**Which biaxial strain in the (0001) plane gives Mg2In3Ag3 (P-6m2) the density we want**

Using PBE in GPAW, we look for the biaxial strain in the (0001) plane at which Mg2In3Ag3 (P-6m2) reaches a density of 6.954 g/cm³, allowing 0.020 g/cm³ either way. Runs can only be done at the following settings: -2.4, -1.2, 0, +1.2 and +2.4 %.

Our first run is at −2.4 %, with a result of 7.290 g/cm³.

So far the result is too high. The physics helps here: stretching a crystal usually lowers its density. Following that, we go to −1.2 %, which gives 7.229 g/cm³.

That moved in the right direction, just not far enough. The next run is at 0 %, with a result of 7.146 g/cm³.

A linear estimate from the last two runs gives about +2.8 %. The nearest setting we can use is +2.4 %, and it gives 6.953 g/cm³.

With that, the result is inside the tolerance and no further runs are needed.